**Search over pressure for a target lattice parameter c in Fe5Ni2Pt3 (P4/mmm)**

For Fe5Ni2Pt3 (P4/mmm), we look for the pressure that gives a lattice parameter c of 17.9322 Å within 0.0100 Å, using PBEsol calculations in VASP. We restrict the calculations to the settings 0, 2.5, 5 and 10 GPa, since the setup admits no others.

We start at 0 GPa and obtain 17.9987 Å. So far the value is too high. We know that pressure usually shortens the lattice parameters. The next run therefore uses 5 GPa and returns 17.8738 Å. A straight line through the two latest runs points to about 2.7 GPa. The closest available setting, 2.5 GPa, returns 17.9331 Å. This lies within the tolerance, and the search ends after three runs.

We collect every run from the steps above in the following table, in the order of execution.

<table>
<tr><th>pressure (GPa)</th><th>c (Å)</th></tr>
<tr><td>0</td><td>17.9987</td></tr>
<tr><td>5</td><td>17.8738</td></tr>
<tr><td>2.5</td><td>17.9331</td></tr>
</table>